Finding a crystal with a set minimum direct gap among crystals of space group Fm-3m

I search 9 crystals of space group Fm-3m for a minimum direct gap of 4.15 eV ± 0.30 eV, calculating one candidate after another with PBE0@PBE in GPAW 26.7.0. The crystal structures were relaxed beforehand with PBEsol. Below, I list the known mean atomic mass of every candidate.

\begin{tabular}{lr}
\hline
candidate & mean atomic mass (u) \\
\hline
Li3Bi & 57.45 \\
K2SiF6 & 24.47 \\
Sr2CaWO6 & 49.52 \\
Cs2GeF6 & 50.27 \\
Cs2SiF6 & 45.32 \\
K2LuAgI6 & 112.24 \\
Rb2SiF6 & 34.78 \\
Ba2CdWO6 & 66.69 \\
Ba2NaBrO6 & 47.35 \\
\hline
\end{tabular}

Guide for the choice: in earlier results for crystals of space group Fm-3m, crystals with a higher mean atomic mass have mostly had a smaller minimum direct gap.

1. Starting with Rb2SiF6, I obtain 10.37 eV.
2. Above the target, so the next candidate should have a higher mean atomic mass. Ba2CdWO6, at 66.69 u, gives 5.80 eV.
3. The result is above the target. Next is K2LuAgI6, whose mean atomic mass is higher at 112.24 u. It gives 4.02 eV.

This crystal fits the requirement. Search complete.